This section looks for the pressure that gives Y (hcp) a lattice parameter a of 3.601 Å, allowing a tolerance of 0.008 Å. The calculations were carried out with MEAM in LAMMPS 22 Jul 2025. For this part of the report, the only settings that could be modelled were 0, 2, 4 and 8 GPa.

Starting at 0 GPa gives a value of 3.646 Å.

It is known that pressure usually shortens the lattice parameters. As the result up to this point was too high, this pointed towards 2 GPa, which gave 3.598 Å.

The result is within the tolerance of the target, so the search finished after two runs.

An interpolation between the runs suggests that exactly 3.601 Å corresponds to about 1.87 GPa.